### Reaching a set band gap in GaAs (zinc blende) by varying the shear strain between [001] and [110]

I looked for the shear strain between [001] and [110] at which the band gap of GaAs (zinc blende) hits 0.75 eV (tolerance 0.02 eV), using r2SCAN in the unnamed plane-wave code. Runs are only available at 0, +2.25, +4.5 and +6.75 %.

I started at 0 % and got 0.96 eV. The value from the first run, at the edge of the available settings, is too high. That leaves one direction only, and +4.5 % gives 0.75 eV. That is close enough, so the search stops after two runs.